Search over share of S replaced by Te for Cd4SeS3 (Cm). Target lattice parameter b: 4.452 Å within 0.020 Å. Each run is an r2SCAN calculation in VASP. The available settings are 0, 33.3, 66.7 and 100 %. No others can be run.

The first run is at 33.3 %. It gives 4.337 Å. The value lies below the target. A second run at 0 % should show the direction. It gives 4.212 Å. A straight line through the last two runs reaches the target at about 64 %. The nearest available setting is 66.7 %. It gives 4.456 Å. This lies within the tolerance. The search ends.